The aim is to find the pressure that brings the lattice parameter a of ZnCd3Pb2Se6 (P4/mmm) to 4.088 Å, within 0.002 Å. Each run is a PET-OMAD-S calculation in UPET 0.3.1. For reference, the available settings are 0, 0.5, 1, 1.5 and 2 GPa, and no others.

Starting at 0.5 GPa, the calculation gives 4.100 Å. So far the result is too high, and pressure usually shortens the lattice parameters. The search therefore continues with 1 GPa, and the value becomes 4.088 Å. The result meets the target within the tolerance, which ends the search after two runs.